Matching a set band gap among sheets that contain zirconium

Target: a band gap of 0.90 eV, within 0.04 eV, among 10 sheets that contain zirconium. Candidates are run one by one with PBEsol in Quantum ESPRESSO.

Candidates and their mean nearest-neighbour distance, known from earlier calculations:

\begin{tabular}{lr}
\hline
candidate & mean nearest-neighbour distance (Å) \\
\hline
ZrTiSeS2O3 & 1.980 \\
Zr2TiWSe8 & 2.572 \\
ZrHfS6 & 2.331 \\
Zr3Cl2F4 & 2.310 \\
Zr2TeSe3 & 2.709 \\
Zr4Se3S5 & 2.574 \\
Zr4TeSe3S4 & 2.591 \\
Zr4Te3SeS4 & 2.626 \\
ZrHf3S12 & 2.331 \\
Zr3SeS5 & 2.561 \\
\hline
\end{tabular}

Among sheets that contain zirconium, a larger mean nearest-neighbour distance has mostly gone with a smaller band gap in earlier results, and the choice follows this.

The search starts with ZrHfS6, which gives 0.96 eV.

That is too high, so a crystal with a larger mean nearest-neighbour distance is next: Zr2TiWSe8, at 2.572 Å. It gives 0.00 eV.

Below the target. A smaller mean nearest-neighbour distance is tried with Zr3SeS5 (2.561 Å), which gives 0.90 eV.

This crystal is the one looked for, found after three runs.